This search covers 12 crystals that contain barium and targets a Young's modulus of 54.7 GPa within 8.0 GPa. The Young's modulus is calculated for each candidate in turn, with MACE-MPA-0+D3(BJ) in MACE 0.3.16.

We start from the formation energy of the candidates, as found in earlier calculations.

| candidate | structure | formation energy (eV/atom) |
|---|---|---|
| BaTiO3 | cubic perovskite | -3.314 |
| Ba2TiPbO6 | P4/mmm | -2.599 |
| BaSrHfTiO6 | F-43m | -3.476 |
| Ba2SiGeN4 | I-4 | -0.935 |
| BaNa2MgN2O8 | P-3 | -1.420 |
| Ba2ZrPbO6 | P4/mmm | -2.703 |
| Ba2TaBiO6 | Fm-3m | -2.757 |
| BaTi2PbO6 | Fm-3m | -2.915 |
| Ba2C2S2IN2Cl | Pm | -1.169 |
| Ba4TeSe3 | Pm-3m | -1.989 |
| BaZrO3 | cubic perovskite | -3.467 |
| Ba3HfSn2O9 | P-3m1 | -2.860 |

Since earlier results for crystals that contain barium mostly pair a higher formation energy with a lower Young's modulus, we choose candidates accordingly. The first candidate is Ba2TaBiO6, with a Young's modulus of 137.8 GPa. The result is above the target. Next is Ba4TeSe3, with a higher formation energy of -1.989 eV/atom, giving 59.0 GPa. With this result the crystal meets the target of 54.7 GPa, and we stop after two runs.